To find the biaxial strain in the (0001) plane that gives HfFe2MoSb2 (R3m) a mean nearest-neighbour distance of 2.4688 Å within 0.0005 Å, I ran a series of PET-OMAD-S calculations with UPET. Only a fixed set of settings could be run, namely 0, +0.5, +1 and +1.5 %.

I began at 0 %, which gave 2.4796 Å. Since the first result, taken at the outermost setting, was too high, only one direction was left to explore. The next run used +1 % and returned 2.4741 Å. Going further in the same direction, to +1.5 %, gave 2.4690 Å. Since this value lies within the tolerance, no further runs were needed, and the search took three runs in total.